In this search, the setting that changes is the biaxial strain in the (001) plane, and the goal is a minimum direct gap of 1.283 eV for OsSbSe (P2_1/c), within 0.005 eV. All runs use PW91 in PySCF. These calculations start from structures that had already been relaxed, using PBEsol rather than the method applied here. Only the following settings can be computed: 0, +0.8, +1.6 and +2.4 %.

At +0.8 %, the starting point, the result is 1.268 eV.

That is too low, and a single run does not show which way to move, so a second run is made at +2.4 %. It gives 1.110 eV.

The result went in the wrong direction, so the search switches to the other side, at 0 %, which gives 1.280 eV.

The value now falls within the accepted range around the target, so the search is complete after three runs.